For SiSe2 (Ibam), I searched for the strain along [001] under uniaxial stress that brings the band gap to 2.09 eV ± 0.01 eV. All runs used HSE03 in VASP. All structures used here had first been relaxed with PBE+D3(BJ). The available settings are limited to -3.6, -2.4, -1.2 and 0 %, and I have no runs at any other value.

I began with a run at 0 %, which gave 2.17 eV. Because the first result was too high at the extreme setting, only one side of the range is left to search. I took -2.4 % next and obtained 2.11 eV. A straight line through the last two runs reaches the target at about -3.2 %. The nearest available setting is -3.6 %, which gave 2.09 eV. The result lies within the tolerance of the target, so no further runs are needed.